Identification of a crystal with a specified ionisation energy among films that contain phosphorus

For 9 films that contain phosphorus, the task is to find one whose ionisation energy equals 5.119 eV within 0.020 eV, by calculating the ionisation energy of single candidates in SIESTA with RPBE. The geometries were taken from an earlier relaxation with PBEsol. The table below lists the band gap of the candidates, as determined in earlier calculations.

| candidate | crystal structure | film | band gap (eV) |
|---|---|---|---|
| AlIn3P4(11-20) | P3m1 | 6.1 Å | 1.29 |
| Al5AsP2N2(11-20) | R3m | 3.6 Å | 1.84 |
| AlIn2AsP2(11-20) | P3m1 | 6.1 Å | 0.61 |
| In4AsP2N(11-20) | R3m | 6.1 Å | 0.65 |
| Ga3As2P(10-10) | P6_3mc | 10.2 Å | 1.15 |
| Al3As2P(100) | I-4m2 | 9.9 Å | 0.80 |
| AgPS3(010) | C2/m | 10.1 Å | 1.52 |
| ScPO4(110) | I4_1/amd | 9.3 Å | 4.19 |
| AlInSbP(11-20) | R3m | 4.2 Å | 1.79 |

Earlier results for films that contain phosphorus show that those with a larger band gap mostly have a higher ionisation energy. This is used to guide the choice of candidates.

AgPS3(010) was calculated first and yielded 5.062 eV. To bring the value up, the next pick had a larger band gap. It was AlInSbP(11-20), whose band gap was 1.79 eV, and the result was 5.118 eV. The target of 5.119 eV is thereby met within the tolerance, and this crystal is identified as the one sought.